Question: which of 15 crystals that contain aluminium has a formation energy of -0.769 eV/atom, within 0.100 eV/atom? The formation energy is calculated with rSCAN in VASP, one candidate at a time.

From earlier calculations, the candidates have the following mean nearest-neighbour distances:

| candidate | structure | mean nearest-neighbour distance (Å) |
|---|---|---|
| Al3GaAs2P2 | R3m | 2.3904 |
| KAlSnO4 | P31c | 1.9310 |
| Al2O3 | R-3c | 1.8527 |
| AlBiO3 | R3m | 2.0646 |
| TaAlSn2O6 | P4/mmm | 2.0585 |
| AlIn3O4 | Amm2 | 2.0068 |
| AlBN2 | P-4m2 | 1.6924 |
| Li2AlFeO4 | Pmn2_1 | 1.8278 |
| Al4SbAsN2 | P-42m | 2.0992 |
| Sc3AlC | Pm-3m | 2.4380 |
| AlPb3 | Cu3Au type | 3.4287 |
| TaAl10W | P312 | 2.7466 |
| AlSbAsN | R3m | 2.1678 |
| ScAlN2 | P4/mmm | 2.1523 |
| Al3InO4 | Amm2 | 1.9288 |

The choice is guided by earlier results for crystals that contain aluminium: a larger mean nearest-neighbour distance has mostly come with a higher formation energy. Starting with Li2AlFeO4, the calculated formation energy is -2.452 eV/atom. The result is too low. Next comes Sc3AlC, whose mean nearest-neighbour distance is larger (2.4380 Å). It gives -0.735 eV/atom. With -0.735 eV/atom, Sc3AlC meets the target of -0.769 eV/atom after two runs.